Problem: find one of 11 films that contain aluminium with an ionisation energy of 5.582 eV, allowing 0.080 eV. Calculations use r2SCAN in GPAW 26.7.0, one candidate at a time.

The band gap of each candidate is known from earlier calculations and is listed below.

| candidate | crystal structure | film | band gap (eV) |
|---|---|---|---|
| AlGaS3(010) | Cc | 9.6 Å | 2.40 |
| MgAl2C2(10-11) | P-3m1 | 5.2 Å | 1.56 |
| Al2InP3(11-20) | P3m1 | 4.0 Å | 2.52 |
| AlGaSbAs(11-20) | R3m | 8.3 Å | 1.15 |
| Al2O3(11-20) | R3m | 10.6 Å | 4.18 |
| Al4GeO8(001) | C2/m | 22.8 Å | 2.83 |
| Al2InN3(110) | Cmc2_1 | 14.7 Å | 2.10 |
| Al2B3As5(100) | C2 | 8.2 Å | 0.88 |
| Al2GaAs3(010) | Imm2 | 12.2 Å | 1.38 |
| KAlMo2O8(10-10) | P-3m1 | 4.9 Å | 0.53 |
| AlInAsP(11-20) | P3m1 | 6.2 Å | 1.43 |

For films that contain aluminium, earlier results indicate that the ionisation energy is mostly higher where the band gap is larger. The choice of candidates follows this trend.

A first calculation, for Al2GaAs3(010), yields an ionisation energy of 5.436 eV. The result is below target, so a larger band gap is called for. MgAl2C2(10-11) has 1.56 eV and comes out at 3.650 eV. This departs from the rule of thumb, since the result for MgAl2C2(10-11) moved away from the target. The band gap is not all that counts. The search continues. Since the result was below the target, I moved to a larger band gap and took Al2O3(11-20) (4.18 eV). This gave 6.966 eV. A straight line through the last two results puts the target at a band gap of about 3.09 eV. Of the remaining candidates, Al4GeO8(001) comes nearest (2.83 eV). It gives 6.870 eV. The result exceeds the target. We therefore choose Al2InN3(110), whose band gap is smaller (2.10 eV), and obtain 5.535 eV. The condition is satisfied, and the search is complete after five runs.